Target: a volume per atom of 13.53 Å³, within 1.00 Å³. Candidates: 13 crystals of two elements. Method: PBE in the unnamed code, one crystal per run.

The mean atomic mass is already known for every candidate and is listed below.

```
candidate          mean atomic mass (u)
NaI (Cmcm)                         74.9
Si4O (Pmmm)                        25.7
NaF (P-3m1)                        21.0
GaN (P6/mmm)                       41.9
Si3P (Cu3Au type)                  28.8
CaO (WC type)                      28.0
KCl (P4mm)                         37.3
La2S (P4/mmm)                     103.3
Si3Br (P4/mmm)                     41.0
NaCu (WC type)                     43.3
CsBe2 (fluorite)                   50.3
Ge3P4 (Pm-3m)                      48.8
In7O (Fm-3m)                      102.5
```

In earlier results for crystals of two elements, candidates with a higher mean atomic mass mostly showed a larger volume per atom. That trend guides the selection here. The calculation for NaI, our first candidate, returns 39.98 Å³. Too high. We move to a crystal with a lower mean atomic mass, namely NaF (21.0 u), which gives 13.07 Å³. This is close enough to the target, and the search among the candidates ends here after two runs.